**Te (P3_121): setting the lattice parameter c by changing the share of Te replaced by Se**

This search looks for the share of Te replaced by Se at which the lattice parameter c of Te (P3_121) comes to 5.95 Å, within 0.04 Å. Each run uses PBEsol in VASP 6.6.1. Only the values 0, 16.7, 66.7, 83.3 and 100 % can be sampled in the calculations.

A first run at 100 % yields 5.13 Å. Run one used the outermost setting, and the value came out too low. The remaining settings are all on one side. The search moved to 83.3 %. This run gave 5.27 Å.

The last two runs, joined by a straight line, point to about 2 %. At 0 %, the nearest available setting, the result is 5.97 Å. The value is within the tolerance. No further runs are needed. The search took three runs.